# Finding the biaxial strain in the (10-10) plane that gives ScAl2GaO6 (R3) a target density

This search looks for the biaxial strain in the (10-10) plane at which ScAl2GaO6 (R3) reaches a density of 4.47 g/cm³, within 0.01 g/cm³. I ran the calculations with CHGNet 0.3.0 in the chgnet package. Only the settings 0, +1.2, +2.4 and +3.6 % are open to me for calculations.

I started at +1.2 % and obtained 4.41 g/cm³. At this point the result is too low. I know that stretching a crystal usually lowers its density, so the next setting to try is 0 %. It gave 4.48 g/cm³.

The result lies within the tolerance of the target, so no further runs are needed. I estimate by interpolation that exactly 4.47 g/cm³ is reached at about +0.17 %.